Calculations with PBEsol in VASP are used to find the biaxial strain in the (0001) plane at which the mean nearest-neighbour distance of TiCd2SnO6 (R3) comes to 2.0316 Å, allowing a deviation of 0.0020 Å. It should be understood that results can be obtained solely at -2, -1, 0, +1 and +2 %.

The search begins at +2 %, where the value obtained is 2.0411 Å. The next run uses +1 % and gives 2.0328 Å. This setting was chosen because the value so far was too high, and stretching a crystal usually moves its atoms apart. This result agrees with the target of 2.0316 Å within the tolerance, and the search ends after two runs.